I looked for the pressure that brings the minimum optical phonon frequency of InFeCo2 (Heusler) to 192.57 cm⁻¹, within 1.00 cm⁻¹, using PBEsol in VASP 6.6.1. Only 0, 3, 6 and 9 GPa are available as settings for the runs, so intermediate values can't be checked directly.

Starting at 0 GPa, the result is 180.09 cm⁻¹. Since the first run used an extreme setting and its value was too low, the search can only move one way from there. The next run, with 3 GPa, gave 186.85 cm⁻¹. Drawing a straight line through the last two results puts the target at roughly 5.5 GPa. The closest available setting, 6 GPa, gives 193.14 cm⁻¹. This one is inside the tolerance, which ends the search.